The task: find the biaxial strain in the (010) plane at which Mg2ZnCdS4 (Pm) has a volume per atom of 22.763 Å³, to within 0.030 Å³. Each run is a PET-OMAD-S calculation in UPET 0.3.1. The choice is limited to 0, +0.75, +1.5 and +2.25 %, the only settings at which runs can be made.

The first run, at +1.5 %, gives 22.560 Å³.

The current value is too low. Since stretching a crystal usually gives it more volume, we choose +2.25 %, and the result is 22.751 Å³.

The result is within the tolerance, so no more runs are needed. The search took two runs.